One candidate at a time, r2SCAN+D3(BJ) calculations in VASP give the formation energy of 10 crystals of space group Cm that contain sulfur, until one reaches -0.8440 eV/atom within 0.0200 eV/atom.

For each candidate, the volume per atom is already known from earlier calculations:

```
candidate,volume per atom (Å³)
TaW3TeS7,19.2
Sb2Te2S,30.7
Ga2In2Se3S,26.1
Bi4TeSe3S2,29.0
TaWMo2S8,18.1
Ga4In2Se3S3,24.6
InBiS3,24.4
Nb2W2TeSe4S3,21.0
W3Se2S4,18.8
SnSeS,24.7
```

The choice of candidate follows a trend from earlier results for crystals of space group Cm that contain sulfur: where the volume per atom is larger, the formation energy is mostly higher as well.

1. The first run, for TaWMo2S8, yields a formation energy of -1.0867 eV/atom.
2. The result is too low, so the next candidate has a larger volume per atom: InBiS3, with 24.4 Å³. It gives -0.5370 eV/atom.
3. A straight line through the last two results puts the target at a volume per atom of about 20.9 Å³. Of the remaining candidates, Nb2W2TeSe4S3 comes nearest, at 21.0 Å³, and gives -0.8456 eV/atom.

This crystal is the one that was looked for, and the search ends after three runs.